**Searching crystals that contain copper for a target elastic constant C33**

The target is an elastic constant C33 of 111.42 GPa, within 7.00 GPa. There are 14 crystals that contain copper to choose from. Candidates are calculated one by one, using PET-OMat-S in UPET. The table below shows the volume per atom for each candidate. These values come from earlier calculations.

```
candidate             volume per atom (Å³)
TiAlCoCu (P4mm)                      13.14
CuAg3 (I4/mmm)                       16.38
In4CoCu7 (P-3m1)                     14.95
Al2Co5Cu (P3m1)                      11.76
AlNiCu2 (P4/mmm)                     11.93
Al4CoCu2Ir (P4mm)                    12.95
Al6Cu3PtRu2 (P4/mmm)                 13.64
CaCu2GeSe4 (I-42m)                   24.61
MnCuAgSnSe4 (I-4)                    25.78
FeCu5Sn6 (R-3)                       19.07
In4Cu3 (I4/mmm)                      20.00
NiCu2Ag (R-3m)                       13.12
InCuSnBi (P3m1)                      25.97
NiCu3Ru (I4mm)                       12.07
```

For crystals that contain copper, earlier results link two properties. When the volume per atom is larger, the elastic constant C33 is mostly lower. The search follows this trend. The first candidate is In4Cu3. Its elastic constant C33 comes out at 83.65 GPa. This lies below the target. A smaller volume per atom should help. FeCu5Sn6 is taken next, with a volume per atom of 19.07 Å³. The result is 109.47 GPa. This crystal meets the target of 111.42 GPa. The search is complete.